Objective: one of 10 films that contain scandium with a density of states near the Fermi level of 0.508 states/eV per atom, to within 0.040 states/eV per atom. Method: PBEsol in Quantum ESPRESSO 7.5, one candidate per run. Earlier calculations give the mean nearest-neighbour distance of each candidate:

<table>
<tr><th>candidate</th><th>crystal structure</th><th>film</th><th>mean nearest-neighbour distance (Å)</th></tr>
<tr><td>ScZrCu2(110)</td><td>P4/mmm</td><td>4.5 Å</td><td>2.58</td></tr>
<tr><td>ScN(110)</td><td>rock salt</td><td>11.1 Å</td><td>2.15</td></tr>
<tr><td>ScC(001)</td><td>rock salt</td><td>18.5 Å</td><td>2.29</td></tr>
<tr><td>ScVAl2(110)</td><td>Pmmm</td><td>9.1 Å</td><td>2.62</td></tr>
<tr><td>Sc5ZrAl3(10-10)</td><td>–</td><td>13 Å, Zr at the surface</td><td>2.84</td></tr>
<tr><td>MgScPtSi(10-10)</td><td>P6_3mc</td><td>7.5 Å</td><td>2.57</td></tr>
<tr><td>ScS(001)</td><td>rock salt</td><td>12.9 Å</td><td>2.52</td></tr>
<tr><td>MgSc2V2Cd(100)</td><td>Cmmm</td><td>5.7 Å</td><td>2.67</td></tr>
<tr><td>Sc2S2O(0001)</td><td>–</td><td>7 Å, S at the surface</td><td>2.32</td></tr>
<tr><td>Sc5Al2B14(11-20)</td><td>–</td><td>11 Å, Al at the surface</td><td>1.98</td></tr>
</table>

Earlier results for films that contain scandium show that a larger mean nearest-neighbour distance mostly accompanies a higher density of states near the Fermi level. This trend guides the choice of candidates.

1. For ScN(110), the first candidate, the calculated density of states near the Fermi level is 0.073 states/eV per atom.
2. The value falls short of the target. Sc2S2O(0001), whose mean nearest-neighbour distance is larger at 2.32 Å, is calculated next. It gives 0.214 states/eV per atom.
3. The last two points, taken as linear, give a mean nearest-neighbour distance of about 2.67 Å for the target. The nearest remaining candidate, MgSc2V2Cd(100) with 2.67 Å, gives 1.115 states/eV per atom.
4. A linear estimate in mean nearest-neighbour distance gives about 2.43 Å. The best match left is ScS(001) (2.52 Å), with 0.511 states/eV per atom.

As this result lies within tolerance of the target value, this crystal is the one sought.